**Tuning the density of NiAsSe (P2_13) by varying the pressure**

At which pressure does the density of NiAsSe (P2_13) come to 7.535 g/cm³, within 0.040 g/cm³? This is found out here by a series of calculations with rSCAN, carried out in VASP 6.6.1. For this question, the settings at which runs can be carried out are 0, 4, 8 and 16 GPa, and no others.

The first run is made at 0 GPa, and a value of 7.091 g/cm³ is obtained. A value that is too low has been obtained. As pressure raises the density, the next run is made at 4 GPa. This run yields 7.340 g/cm³. The next setting is found with a straight line through the last two runs, which meets the target at about 7.1 GPa. At 8 GPa, the nearest setting available, a value of 7.558 g/cm³ is obtained. The target is therefore met within the tolerance, and the search ends here after three runs.